Calculations with PBEsol in SIESTA are used to find a suitable biaxial strain in the (010) plane for Ga2O3 (C2/m). The target is a minimum direct gap of 2.009 eV. The tolerance is 0.010 eV. Only the settings -1.5, -0.75, 0, +0.75 and +1.5 % are available for runs.

The starting setting is -1.5 %. The calculated value there is 2.269 eV.
An extreme setting was used first. Its result is too high. This leaves the settings on one side only. The workflow selects -0.75 % from them and obtains 2.218 eV.
A linear estimate from the last two runs puts the target near +2.32 %. The closest setting that can be used is +1.5 %. It gives 2.015 eV.
This value lies within the tolerance. The search is complete after three runs.

The runs described above are listed below in chronological order.

| strain (%) | minimum direct gap (eV) |
|---|---|
| -1.5 | 2.269 |
| -0.75 | 2.218 |
| 1.5 | 2.015 |